Problem: find the biaxial strain in the (0001) plane for which the calculated mean nearest-neighbour distance of Si7Ge (R3) lies within 0.0009 Å of 2.3212 Å. Method: Tersoff, in LAMMPS. Only the following settings are available for runs: -4.5, -3, -1.5 and 0 %.

Starting at 0 %, we find 2.3288 Å.

Because stretching a crystal usually moves its atoms apart, a result that is too high points toward -1.5 %. Running at -1.5 %, we obtain 2.3217 Å. That is within the tolerance, and the search is complete.